## How I found the strain along [1-100] under uniaxial stress for a chosen mean nearest-neighbour distance in ZnAlSbTe (R3m)

At what strain along [1-100] under uniaxial stress does ZnAlSbTe (R3m) reach a mean nearest-neighbour distance of 2.6402 Å, within 0.0005 Å? I worked it out with r2SCAN calculations in the unnamed plane-wave code. Runs are only possible at -2, -1, 0, +1 and +2 %, so I'll stick to those.

My first run was at 0 %, which gives 2.6392 Å.

The result so far is too low, and stretching a crystal usually moves its atoms apart. That points to +2 %, and the run there gave 2.6416 Å.

The straight line through the last two results hits the target around +0.8 %. The closest setting is +1 %, and that gives 2.6404 Å.

That falls inside the tolerance, and the search took three runs in total.